Which of 11 crystals of three elements had a band gap of 2.961 eV, to within 0.100 eV, was determined by calculating one candidate at a time with HSE03 in VASP. The geometries used here came from an earlier relaxation with r2SCAN.

The table below gave the known mean atomic mass of each candidate.

| candidate | mean atomic mass (u) |
|---|---|
| Hf3Si3As8 (C2) | 87.1 |
| TlPbI3 (Cmcm) | 158.5 |
| In2AsP (P-4m2) | 83.9 |
| MgZnO2 (R3m) | 30.4 |
| ZnCdO2 (P3m1) | 52.4 |
| HfTiO4 (Pmmm) | 48.4 |
| MnSnO3 (R-3) | 44.3 |
| B2SbAs (P-4m2) | 54.6 |
| BiSbO4 (Cmmm) | 65.8 |
| In5Sb3P2 (Imm2) | 100.1 |
| GaCuTe2 (I-42d) | 97.1 |

In earlier results for crystals of three elements, those with a higher mean atomic mass had mostly shown a smaller band gap. The candidates were selected on this basis. The first candidate, In5Sb3P2, gave a band gap of 0.216 eV. A result that low called for a lower mean atomic mass. The next candidate, MnSnO3, with a mean atomic mass of 44.3 u, gave 2.119 eV. This was too low, so a crystal with a lower mean atomic mass came next: MgZnO2, with 30.4 u. It gave 2.936 eV. The result matched the target of 2.961 eV within the tolerance, so this crystal was the one sought.